At which biaxial strain in the (001) plane does the mean nearest-neighbour distance of Ag2Te (P2_1/c) come to 2.836 Å, within 0.002 Å? Calculations with PBE in VASP 6.6.1 answer the question. Runs exist only at the following settings: 0, +1.5, +3 and +4.5 %.

A first run at 0 % returns 2.880 Å. A value that is too high at the outermost setting leaves only one direction open. The search therefore tries +1.5 % next and obtains 2.876 Å. We keep the direction and extend the step to +4.5 %, which returns 2.836 Å. The result is close enough to the target, and no further run is needed.

The following table records all runs from this section in the order they ran.

```
strain (%)  mean nearest-neighbour distance (Å)
0                                         2.880
1.5                                       2.876
4.5                                       2.836
```